I ask at which biaxial strain in the (0001) plane the in-plane stress of Ti5W3C4 (R3m) reaches 3.8 GPa, within 0.4 GPa, and answer this with PBEsol calculations in VASP. The settings available to me were -1, -0.5, +0.5 and +1 %, and I have no results in between.

I start at -1 % and obtain -4.2 GPa.

At this point my result was too low. It is known that more stretching needs more tensile stress, so the next setting I chose was -0.5 %, and it yielded -2.1 GPa.

A straight line through the last two runs reaches the target at about +0.90 %. The nearest available setting is +1 %, which gives 3.9 GPa.

This matches the target of 3.8 GPa within the tolerance, so I stopped the search after three runs.